Among 11 crystals that contain selenium I want to find one with an elastic constant C11 of 68.95 GPa, within 4.00 GPa. The elastic constant C11 is computed with r2SCAN+rVV10 in VASP for one candidate after another.

For each candidate the volume per atom is already available from earlier calculations. I list them here.

| candidate | structure | volume per atom (Å³) |
|---|---|---|
| ZrSe2 | CdI2 type | 25.68 |
| Bi2Te2Se | R-3m | 33.09 |
| WSnSe2S2 | P3m1 | 21.93 |
| Mg2SeS | P-4m2 | 24.13 |
| PtTeSe | P3m1 | 22.70 |
| CdSe | zinc blende | 28.58 |
| SnSe2 | CdI2 type | 26.31 |
| HgSe | wurtzite | 29.27 |
| HfSeS | R3m | 23.63 |
| Hf2Se3S | P3m1 | 24.45 |
| PtSe2 | CdI2 type | 21.25 |

Among crystals that contain selenium, a larger volume per atom has mostly gone with a lower elastic constant C11 in earlier results, so I let that steer the search.

For ZrSe2, the first candidate, I find 117.79 GPa. Since the value lies above the target, I choose a crystal with a larger volume per atom. This is HgSe (29.27 Å³), which gives 69.36 GPa. This is near enough to 68.95 GPa, and I take this crystal as the one sought.